I looked for an elastic constant C44 of 10.7 GPa, within 0.7 GPa, among 10 crystals of three elements. Each candidate was calculated in turn, using CHGNet 0.3.0 in the chgnet package. Earlier calculations give the mean nearest-neighbour distance for each candidate:

```
candidate         structure  mean nearest-neighbour distance (Å)
Sr3PbO                Pm-3m                                2.825
LaRh3B                Pm-3m                                2.323
ZnSnP2                I-42d                                2.432
MnCuSb         half-Heusler                                2.628
LiInTe2               I-42d                                2.781
TaVO4                 I-4m2                                2.001
Ca3PbO                Pm-3m                                2.649
Ba3PbO                Pm-3m                                3.006
Mn3Co2O5               R-3m                                2.194
MgTaO3     cubic perovskite                                2.170
```

I chose by mean nearest-neighbour distance. In earlier results for crystals of three elements, crystals with a larger mean nearest-neighbour distance mostly have a lower elastic constant C44. First up was TaVO4. The result was 24.0 GPa. Too high. Next was ZnSnP2, with a larger mean nearest-neighbour distance of 2.432 Å. The result was 13.0 GPa. A linear estimate from the last two results points to a mean nearest-neighbour distance near 2.522 Å. The closest remaining candidate is MnCuSb (2.628 Å). The result was 11.3 GPa. This one fits, so I stopped here.